## Picking a crystal by its substitution energy from point defects in crystals that contain titanium

Which of 11 point defects in crystals that contain titanium has a substitution energy of 3.87 eV, within 0.30 eV? The substitution energy is calculated with PBE in Quantum ESPRESSO, one candidate at a time. Earlier calculations give the following changes in volume per atom for the candidates.

| candidate | crystal structure | defect | change in volume (%) |
|---|---|---|---|
| TiGeO4 | Cmmm | Sc-doped, cell of 24 atoms | 2.2 |
| Sc3TiN4 | Pm-3m | Pb-doped, cell of 32 atoms | 4.8 |
| Ti4C3N | R-3m | S-doped, cell of 32 atoms | 3.4 |
| Sr3Ti2SnO9 | P4/mmm | F-doped, cell of 30 atoms | 1.4 |
| Ti2GaCuO6 | R3 | Hg-doped, cell of 40 atoms | 3.5 |
| ZrHfTi2Si8 | Cm | Mg-doped, cell of 24 atoms | 1.7 |
| Ti2NbN3 | P-3m1 | C-doped, cell of 24 atoms | 0.5 |
| LiTiO2 | P4/mmm | F-doped, cell of 32 atoms | 1.0 |
| KLaTi2O6 | Amm2 | In-doped, cell of 30 atoms | 3.7 |
| Ti2GaAs3 | P-6m2 | Cd-doped, cell of 24 atoms | −1.5 |
| TiSi4C5 | R3m | B-doped, cell of 40 atoms | 1.1 |

The change in volume per atom serves as a guide here, since earlier results for point defects in crystals that contain titanium show that a larger change in volume per atom mostly comes with a higher substitution energy.

The calculation for F-doped Sr3Ti2SnO9, the first candidate, yields −0.26 eV. The result is below the target. We move to a larger change in volume per atom and take Pb-doped Sc3TiN4 (4.8 %), which gives 6.28 eV. The linear estimate is a change in volume per atom of about 3.5 %. Of the remaining candidates, Hg-doped Ti2GaCuO6 comes closest with 3.5 %, and it gives 3.76 eV. That is the crystal sought. Search complete after three runs.